Our question is at what biaxial strain in its plane the mean nearest-neighbour distance of WTeSe (single layer) reaches 2.629 Å, allowing a tolerance of 0.001 Å. To answer it, we run calculations with CHGNet 0.3.0 in the chgnet package. Only -2, -1, 0, +1 and +2 % are available as settings for the runs, and any answer must be chosen from among them.

Our first calculation, at 0 %, yields 2.634 Å. Since the result so far is too high and since stretching a crystal usually moves its atoms apart, the sensible next step is -1 %. Running it gives 2.630 Å. This is close enough to 2.629 Å to count as a match, so no further runs are needed. In total we made two runs.